We determine the biaxial strain in the (001) plane at which the mean nearest-neighbour distance of BeO (P4_2/mnm) reaches 1.619 Å to within 0.001 Å, using r2SCAN calculations performed with the unnamed plane-wave code. The set of settings at which runs were possible comprises -2, -1, 0, +1 and +2 % and no others.

The first run, at 0 %, gives 1.615 Å. The current value is too low. As stretching a crystal usually moves its atoms apart, the appropriate next setting is +1 %, for which the calculation returned 1.619 Å. This value lies within the tolerance, and the search therefore ends after two runs.